Finding a wanted band gap among crystals that contain scandium

The aim is to find, among 15 crystals that contain scandium, a crystal whose band gap is 4.4 eV within 0.2 eV. We use PBEsol in the unnamed plane-wave code and calculate one candidate at a time. Here are the volumes per atom of the candidates, from calculations done before.

| candidate | volume per atom (Å³) |
|---|---|
| ScSi (Cmcm) | 17.64 |
| ScBiO3 (R3c) | 13.48 |
| ScF3 (ReO3 type) | 16.25 |
| ScAu (CsCl type) | 18.91 |
| ScAl2N3 (Cmc2_1) | 11.47 |
| ScAl7N8 (P3m1) | 10.88 |
| LiScTl2Cl6 (Fm-3m) | 24.17 |
| ScIr (CsCl type) | 16.22 |
| ScAl3N4 (Cmc2_1) | 11.27 |
| ScAl3N4 (P1) | 11.21 |
| Sc3Al (Cu3Au type) | 20.93 |
| Sc2Al (P6_3/mmc) | 20.67 |
| ScAl3N4 (P-43m) | 11.38 |
| ScSi2 (P6/mmm) | 16.44 |
| Sc3Al (P4/mmm) | 20.93 |

Earlier results for crystals that contain scandium show that those with a larger volume per atom mostly have a smaller band gap. This guides the choice of candidates. The search begins with ScF3. Its calculated band gap is 6.3 eV. Too high, so we pick a larger volume per atom. For Sc3Al (Cu3Au type), with 20.93 Å³, we get 0.0 eV. From the last two results, a linear estimate suggests a volume per atom of about 17.66 Å³. We take ScSi, the nearest remaining crystal at 17.64 Å³, and get 0.0 eV. This is too low, so we go to a crystal with a smaller volume per atom: ScSi2, whose volume per atom is 16.44 Å³. It gives 0.0 eV. To sum up the search: to reach 4.4 eV, the wanted crystal would need a volume per atom somewhere between 16.25 Å³ and 16.44 Å³. This follows from the rule we used and from the results we already have. Among the candidates not yet tried, none has a volume per atom in that range, so we end the search here. The best we reached was 6.3 eV, for ScF3.